Which of these 14 films that contain arsenic has an electron affinity of 4.387 eV, within 0.050 eV? The electron affinity is calculated with PBE+D3(BJ) in VASP 6.6.1, one candidate at a time. All calculations start from structures that had already been relaxed with PBE.

Here are the candidates together with their band gap, as found in earlier calculations.

| candidate | crystal structure | film | band gap (eV) |
|---|---|---|---|
| AlGa2Sb2As(010) | Imm2 | 4.3 Å | 1.06 |
| Al2InAsP2(010) | – | 12 Å, As at the surface | 1.03 |
| Al4InAs2P3(010) | Cm | 8.0 Å | 1.33 |
| InAs(110) | zinc blende | 6.5 Å | 0.53 |
| GaInAs2(11-20) | R3m | 8.4 Å | 0.92 |
| Al3Ga2As3P2(100) | Imm2 | 6.0 Å | 0.41 |
| Ga4InAs5(100) | Imm2 | 8.3 Å | 1.04 |
| Al5As2P3(11-20) | R3m | 5.9 Å | 0.37 |
| Li3As(110) | Fm-3m | 10.8 Å | 0.99 |
| AlIn2SbAs2(11-20) | P3m1 | 8.7 Å | 0.97 |
| Ga3Sb2As(010) | Imm2 | 12.9 Å | 0.32 |
| Al2Ga2InAs5(010) | Cm | 4.1 Å | 1.72 |
| In2AsP(11-20) | P3m1 | 10.7 Å | 0.96 |
| CdAs(001) | Pbca | 12.2 Å | 0.37 |

The choice here is guided by earlier results for films that contain arsenic, where a larger band gap has mostly come with a smaller electron affinity.

The search starts with AlIn2SbAs2(11-20), which gives 3.946 eV. That is below the target. Next comes Al3Ga2As3P2(100), with a smaller band gap of 0.41 eV, and it gives 4.940 eV. That is above the target. Next comes GaInAs2(11-20), with a larger band gap of 0.92 eV, and it gives 4.021 eV. To bring the value up, a crystal with a smaller band gap is needed. InAs(110), with a band gap of 0.53 eV, gives 4.371 eV. So this is the crystal in question, and the search stops after four runs.